Calculations with PBEsol in the unnamed code determine which biaxial strain in the plane normal to [001] brings the volume per atom of BP (rock salt) to 10.30 Å³, within 0.02 Å³. Runs are possible only at the following settings: -2.28, 0, +3.75 and +4.24 %.

A first calculation at 0 % gives 9.86 Å³. With the result too low, the search turns to the side indicated by physics: stretching a crystal usually gives it more volume. Accordingly, +4.24 % is run next and returns 10.36 Å³.

Fitting a straight line to the last two results puts the target near +3.73 %. The run is made at +3.75 %, the nearest available setting, and gives 10.30 Å³. With this result inside the tolerance of the target, the search is complete.

The table below lists all runs described above in the order in which they were carried out.

```
strain (%)  volume per atom (Å³)
0                           9.86
4.24                       10.36
3.75                       10.30
```